Here's a search through 11 crystals of four elements for a Debye temperature of 237.23 K (tolerance 10.00 K). Each Debye temperature is a PET-OMat-S calculation in UPET 0.3.1, done one candidate at a time.

From earlier calculations we already know the volume per atom of every candidate:

| candidate | structure | volume per atom (Å³) |
|---|---|---|
| TaNb2MoAs8 | Pm | 18.2 |
| MnFeNi5Pt | Imma | 11.9 |
| AlGaBP3 | P3m1 | 17.7 |
| Zn3CdHg2S6 | P1 | 23.2 |
| Al4CoAs4Se | R3m | 23.1 |
| HfVWC3 | P3m1 | 10.6 |
| MnFe4Pd3Pt2 | Pm | 14.1 |
| Al6CuPt3Ir2 | Cmmm | 14.2 |
| Hf2Nb2AlN5 | I4/mmm | 10.9 |
| ZrSi5Ge4C2 | Cm | 18.6 |
| ZrNb2Mo3N6 | P3m1 | 10.9 |

Earlier results for crystals of four elements show that a larger volume per atom mostly goes with a lower Debye temperature, so that's a useful guide for picking the next candidate.

The first candidate is Al6CuPt3Ir2, and its Debye temperature comes out at 312.64 K.

That's too high, so next is a crystal with a larger volume per atom: AlGaBP3, at 17.7 Å³. It gives 543.03 K.

AlGaBP3 went in the opposite direction to what the volume per atom suggested, so the volume per atom is only a rough guide. Since the result is above the target, I picked a crystal with a larger volume per atom, Zn3CdHg2S6 with 23.2 Å³, and got 241.01 K.

It's within the tolerance, so this is the one. Total: three runs.